We want to find the pressure at which the density of InCuSe2 (P-4m2) comes to 5.793 g/cm³, to within 0.009 g/cm³, using PET-MAD-S 1.6 calculations in UPET 0.3.1. The available settings are 0, 0.5, 1, 1.5 and 2 GPa, and any answer must come from this list.

The search begins at 0 GPa, with a result of 5.681 g/cm³. Our current value was too low. Physics helps here: pressure raises the density. That fixes the side of the next setting, 1 GPa, and the run there gave 5.774 g/cm³. The last step went the right way but not far enough, so the next run is at 2 GPa, further on. It gives 5.863 g/cm³. The target is now bracketed by 1 GPa and 2 GPa. A run at 1.5 GPa, in between, gives 5.819 g/cm³. We stopped here with no setting inside the tolerance. The results for 1 GPa and 1.5 GPa, two neighbouring settings, lie on either side of 5.793 g/cm³. The closest is 1 GPa with 5.774 g/cm³, and a straight line between the two points reaches the target near 1.21 GPa.

The following table gives every run from this report, listed in the order in which it was done.

| pressure (GPa) | density (g/cm³) |
|---|---|
| 0 | 5.681 |
| 1 | 5.774 |
| 2 | 5.863 |
| 1.5 | 5.819 |